## Locating the share of S replaced by Se that yields the required mean nearest-neighbour distance in Bi2Sb2Te3S3 (Cm)

At which share of S replaced by Se does the mean nearest-neighbour distance of Bi2Sb2Te3S3 (Cm) come to 2.9223 Å, within 0.0030 Å? Calculations with PBE+D3(BJ), run in VASP, are used to find out. The settings open to calculation are limited to 0, 16.7, 50, 83.3 and 100 %.

The initial calculation, at 50 %, returns 2.9352 Å. This lies above the target. To establish the direction, a second run is carried out at 0 %, which gives 2.9094 Å. A straight line through the last two runs reaches the target at about 25 %. The nearest available setting is 16.7 %, which gives 2.9208 Å. As this is within the tolerance around the target, the search ends.